**Selection from crystals that contain yttrium by transverse speed of sound**

Calculations with PET-OMAD-S in UPET were made, one candidate at a time, to find which of 11 crystals that contain yttrium had a transverse speed of sound of 2.06 km/s within 0.10 km/s.

For each candidate the volume per atom was known from earlier calculations, as listed in the following table.

| candidate | volume per atom (Å³) |
|---|---|
| Y9ScIn2N12 (C2/m) | 13.716 |
| YAsO4 (I4_1/amd) | 13.199 |
| YPdBi (half-Heusler) | 24.253 |
| YSc2N3 (P2_1/m) | 12.194 |
| YTlTeS (C2/m) | 28.464 |
| NaYO2 (R-3m) | 13.694 |
| YSc2In2N5 (R-3m) | 12.329 |
| YSc2AlN4 (P2/m) | 11.365 |
| YRu2Si2 (I4/mmm) | 16.225 |
| Y2Sc2AlN5 (I4/mmm) | 12.099 |
| YScInN3 (P-3m1) | 12.635 |

Previous results for crystals that contain yttrium indicated that the transverse speed of sound mostly fell as the volume per atom rose, those with a larger volume per atom having a lower transverse speed of sound. The search followed this.

YSc2AlN4 came first and gave a transverse speed of sound of 5.17 km/s. Being too high, the result pointed to a larger volume per atom. YPdBi (24.253 Å³) was calculated next and gave 2.11 km/s. This crystal met the target within the tolerance, so the search ended here.